At which share of Se replaced by S does As2Se3 (single layer) reach an electron affinity of 3.516 eV, within 0.005 eV? We determine this by HSEsol calculations with VASP 6.6.1. Structural relaxation was done beforehand, with PBE. Keep in mind that calculations are possible at 0, 33.3, 83.3 and 100 % and at no other settings.

We begin with 100 %, which yields 3.457 eV.

We started at the edge of the range of settings, and the value obtained there falls short of the target. This leaves only one side open. The second step therefore takes 33.3 %, and the calculation returns 3.513 eV.

With this, the target of 3.516 eV is met within the tolerance, and the search stops.